### Band gap of WMoTe2Se2 (P3m1) as a function of biaxial strain in the (0001) plane

At what biaxial strain in the (0001) plane does the band gap of WMoTe2Se2 (P3m1) reach 0.693 eV, within 0.010 eV? Calculations with MS2 in GPAW 26.7.0 are used to answer this. All calculations start from structures relaxed with rev-vdW-DF2. Calculations are available only at -2, -1, 0, +1 and +2 %.

At 0 %, the first run yields 0.625 eV.

The result is too low. With only one point the direction is unknown, so the next run is at +1 %, giving 0.590 eV.

From a linear estimate through the last two points, the target lies at about −1.9 %. The run at the nearest available setting, −2 %, gives 0.699 eV.

The result lies within the tolerance, so the search stops here.